## Finding the thickness of a film with (11-20) faces that gives NiCu (R-3m) a chosen mean nearest-neighbour distance

We want the mean nearest-neighbour distance of NiCu (R-3m) to come to 2.4079 Å, give or take 0.0010 Å, by changing the thickness of a film with (11-20) faces. Each run is a calculation with PBE in Quantum ESPRESSO 7.5. Only the following settings are available for runs: 3.8, 5, 6.3 and 7.5 Å.

The first run, at 6.3 Å, gives 2.4323 Å.

The first value lies above the target. To learn which way to move, we add a run at 3.8 Å, giving 2.4083 Å.

That is within the tolerance, and the search is complete.